The task is to find the pressure at which the density of CoHSe2 (Cmcm) reaches 5.77 g/cm³, within 0.03 g/cm³. We answer this with PBEsol calculations in VASP. The available settings are 0, 2.5, 5 and 10 GPa. Calculations at any other setting cannot be requested.

We start at 10 GPa and obtain 6.18 g/cm³. The next run uses 5 GPa. It was chosen because the value so far is too high and because pressure raises the density. The result is 5.92 g/cm³. From a straight line through the last two points, the target should lie near 2.1 GPa. The nearest setting we can use is 2.5 GPa, and it gives 5.78 g/cm³. With 5.78 g/cm³ at 2.5 GPa, the target is met, after three runs.